Out of 8 crystals of space group Cm that contain phosphorus, we wanted the one whose band gap is 1.51 eV, give or take 0.04 eV. Each candidate was calculated in turn with PBE, using Quantum ESPRESSO.

The mean atomic mass of every candidate was known beforehand. Here it is:

```
candidate,mean atomic mass (u)
In3BAs2P2,71
Al8GaInP10,36
AlGa3As2P2,56
Ga4P3N,48
Al6AsP5,33
Ga6AsP5,54
Al5BP6,28
In6AsP5,77
```

A helpful pattern from earlier work on crystals of space group Cm that contain phosphorus is that those with a higher mean atomic mass mostly have a smaller band gap. We can use that to decide which candidate to try.

The search begins with In6AsP5. Its band gap is 0.25 eV.

Too low, so the next choice is a crystal whose mean atomic mass is lower. That is Al8GaInP10, at 36 u, and it comes out at 1.52 eV.

This is close enough to the target of 1.51 eV, so the search ends here, after two runs.